Here we search for the biaxial strain in the (0001) plane that gives LiGaPdF6 (P-31c) a volume per atom of 12.137 Å³, to within 0.010 Å³. The calculations are done with PET-OMat-S, using UPET. To answer this, we work with a short list of settings: -1, 0, +1 and +2 %. No other settings can be used for the runs.

Our first calculation is at 0 %, and the result is 11.931 Å³.

The value so far is too low. We know that stretching a crystal usually gives it more volume, so the next setting should lie on the side this points to. We try +1 %, which gives 12.030 Å³.

The last two runs define a straight line, and that line reaches the target near +2.1 %. The closest setting on offer is +2 %. It gives 12.132 Å³.

We have reached 12.137 Å³ within the tolerance, and the search ends here.